Tuning of the density of HfTiVN3 (P3m1) by biaxial strain in the (11-20) plane

Sought is the biaxial strain in the (11-20) plane at which HfTiVN3 (P3m1) has a density of 8.78 g/cm³, within 0.01 g/cm³. Calculations with SevenNet-l3i5 in SevenNet 0.13.0 are used. Results can be obtained at -0.8, 0, +0.8 and +1.6 % and at no intermediate or additional settings.

Starting at 0 %, the result is 8.91 g/cm³.

It is known that stretching a crystal usually lowers its density. With the current value too high, +1.6 % was therefore chosen next, and 8.78 g/cm³ was obtained. This result lies within the tolerance of the target value, so no further runs were made.